### The transverse speed of sound of ZrC (rock salt) as a function of share of Zr replaced by Ta

We searched for the share of Zr replaced by Ta that brought the transverse speed of sound of ZrC (rock salt) to 3.508 km/s, to within 0.070 km/s, using PET-OMAD-S calculations in UPET. Only a fixed set of settings was available for the simulations: 0, 25, 50, 75 and 100 %.

The initial run was made at 100 % and gave 3.267 km/s. The first run had used the setting at one end of the range, and its value came out too low. That left only settings on one side, so the next run used 75 %, which gave 3.544 km/s.

That settled it. The result lay within the tolerance, and two runs had been enough. Interpolating between the runs, exactly 3.508 km/s would have been reached at about 78.2 %.